The question here is at which biaxial strain in the (001) plane the minimum direct gap of CsBrF (I4/mmm) reaches 2.631 eV, within 0.005 eV. We answer it with PBEsol calculations in GPAW 26.7.0. The available settings are limited to -1.5, -0.75, 0, +0.75 and +1.5 %.

At 0 %, the first calculation yields 2.648 eV. That is too high, and a single run doesn't tell us which way to go, so a second run is made at -1.5 %. It gives 2.594 eV. A straight line through the last two runs reaches the target at about -0.47 %. The nearest setting available is -0.75 %, which gives 2.622 eV. The target of 2.631 eV sits between the results for -0.75 % and 0 %, two neighbouring settings, but neither comes within the tolerance. The search therefore ends with no setting found. The closer result belongs to -0.75 % at 2.622 eV, and a straight line between the two gives about -0.49 % as the point where the target would be met.